# A target band gap among crystals of space group R3m

The aim is to find which of 11 crystals of space group R3m has a band gap of 1.9 eV, within 0.1 eV. The band gap is calculated for one candidate at a time with HSE03 in the unnamed code. The crystal structures had been relaxed with PBE before these calculations.

The following table gives the known mean atomic mass of each candidate.

| candidate | mean atomic mass (u) |
|---|---|
| AlGa2In2Sb5 | 100.49 |
| Al2In3P5 | 55.33 |
| ZnCdO2 | 52.45 |
| Al2In3As5 | 77.30 |
| BaTiO3 | 46.64 |
| InB3Sb4 | 79.29 |
| In4P3N | 70.78 |
| Sc3AlInN5 | 34.67 |
| NaLiMgMn3O8 | 24.79 |
| AlInP2 | 50.94 |
| Al2In3N5 | 46.85 |

The choice was guided by earlier results for crystals of space group R3m, among which those with a higher mean atomic mass mostly have a smaller band gap. The first candidate is ZnCdO2, and its band gap comes out as 1.2 eV. The value lies below the target. The next candidate, Sc3AlInN5, has a lower mean atomic mass of 34.67 u and gives 1.8 eV. This crystal meets the target within the tolerance, which ended the search after two runs.